The task is to set the biaxial strain in the (001) plane so that the density of Ag6AuPd (P4/mmm) is 11.278 g/cm³, give or take 0.009 g/cm³. We use MACE-MPA-0 calculations in MACE. Only the following settings are possible for the runs: -2.4, -1.6, -0.8 and 0 %.

We begin with a run at -1.6 %. It gives 11.345 g/cm³.

The value so far is too high. We know that stretching a crystal usually lowers its density. So the next run used 0 %. It gave 11.226 g/cm³.

Fitting a straight line to the last two runs, we expect the target at about -0.70 %. We run at -0.8 %, as close as we can get. The result is 11.284 g/cm³.

So the target of 11.278 g/cm³ is met within the tolerance. It took three runs.